# Search over strain along [001] under uniaxial stress for a target volume per atom in TaV2 (cubic Laves)

Goal: find the strain along [001] under uniaxial stress at which the volume per atom of TaV2 (cubic Laves) reaches 14.944 Å³, within 0.005 Å³. We run r2SCAN calculations in the unnamed plane-wave code. The setup allows runs at -1, 0, +1 and +2 % and at no other settings.

We begin with 0 %, which yields 14.916 Å³.

So far the value is too low, and stretching a crystal usually gives it more volume. This points to +1 % as the next setting. It gives 14.947 Å³.

The result falls within the tolerance, and the search ends.

We interpolate between runs and find that exactly 14.944 Å³ corresponds to about +0.90 %.